Searching among crystals of space group P-43m that contain sulfur for a wanted band gap

Using r2SCAN in VASP, we calculate the band gap of one candidate at a time, looking among 12 crystals of space group P-43m that contain sulfur for one that gives 3.3 eV within 0.1 eV. The geometry of each crystal comes from an earlier relaxation with PBEsol, a separate method. For every candidate, the mean atomic mass is already known. The table lists it.

| candidate | mean atomic mass (u) |
|---|---|
| ZnCd3S4 | 66.4 |
| Cd4S3O | 70.2 |
| Cd3HgS4 | 83.3 |
| K3Li5S4 | 23.4 |
| Hg4Se3S | 133.9 |
| Cd4TeS3 | 84.2 |
| Cd4Te3S | 108.1 |
| Zr3HfS8 | 59.1 |
| Cs4SnS4 | 86.5 |
| K7LiS4 | 34.1 |
| Hg4SeS3 | 122.2 |
| Zn3CdS4 | 54.6 |

Earlier results tell us something helpful about crystals of space group P-43m that contain sulfur: those with a higher mean atomic mass mostly have a smaller band gap. We let this guide the search.

Our first calculation is for Zr3HfS8, with a result of 1.3 eV. The result is below the target. Following the rule of thumb, we move to a lower mean atomic mass and choose K7LiS4 (34.1 u), which gives 2.8 eV. If the mean atomic mass and the result were linked by a straight line, the target would sit at about 25.8 u. We choose K3Li5S4, whose mean atomic mass of 23.4 u is closest, and get 3.3 eV. This is within the tolerance of the target, so this crystal is the one we were looking for.